### Search for the biaxial strain in the (010) plane at which CdHg3O4 (Pm) reaches a target density

For CdHg3O4 (Pm), the biaxial strain in the (010) plane is varied until the density is 10.714 g/cm³ within 0.020 g/cm³. All runs use r2SCAN+D3(BJ) in the unnamed plane-wave code. Calculations can be run at -2, -1, 0, +1 and +2 % only.

A first run at 0 % yields 10.554 g/cm³. The current value is too low. It is known that stretching a crystal usually lowers its density. The next setting is therefore -1 %, giving 10.634 g/cm³. The last two runs, joined by a straight line, put the target at about -2.0 %. The run at -2 %, nearest available, gives 10.719 g/cm³. The result is within the tolerance, and the search stops.